Finding the strain along [010] under uniaxial stress that gives Ba4Ti3O10 (Cmce) a target density

We looked for the strain along [010] under uniaxial stress that brings the density of Ba4Ti3O10 (Cmce) to 5.87 g/cm³ (tolerance 0.01 g/cm³), calculating with SevenNet-l3i5 in SevenNet. Calculations can only be run at the following settings: -2.25, -1.5, -0.75 and 0 %.

A first calculation at 0 % yields 5.79 g/cm³. At this stage the value is too low. Given that stretching a crystal usually lowers its density, the next setting is -0.75 %, at 5.82 g/cm³. Linearly, the target should lie near -2.00 %. The closest setting available is -2.25 %, and it gives 5.87 g/cm³. That is within the tolerance of the target, so the search stops here.

Every run mentioned above appears in the table that follows, listed in order of calculation.

```
strain (%)  density (g/cm³)
0                      5.79
-0.75                  5.82
-2.25                  5.87
```